Among 8 crystals that contain sulfur, we seek one whose minimum optical phonon frequency is 78.5 cm⁻¹, to within 2.0 cm⁻¹. Each candidate is calculated in turn with rev-vdW-DF2, using Quantum ESPRESSO.

We begin from the values of bulk modulus found in earlier calculations, which are given for each candidate in the table.

| candidate | structure | bulk modulus (GPa) |
|---|---|---|
| ZrS2 | CdI2 type | 36.4 |
| PtSnSe2S2 | Cm | 36.8 |
| GeS | Pnma | 31.3 |
| AlSiPS | P3m1 | 37.1 |
| GaInS2 | Cm | 33.0 |
| In2SeS | R3m | 26.2 |
| TiPtSe2S2 | Cm | 39.0 |
| AlSnPS | P3m1 | 32.3 |

Since earlier results for crystals that contain sulfur show that a higher bulk modulus mostly accompanies a higher minimum optical phonon frequency, we let the bulk modulus guide the choice. The first candidate is GeS. Its minimum optical phonon frequency comes out as 45.0 cm⁻¹. As the result is too low, we proceed to ZrS2, whose bulk modulus of 36.4 GPa is higher. The calculation gives 152.5 cm⁻¹. A linear estimate from the last two results places the target near a bulk modulus of 32.9 GPa. The closest remaining candidate is GaInS2, with 33.0 GPa. It yields 78.0 cm⁻¹. This meets the requirement, and the search is complete after three runs.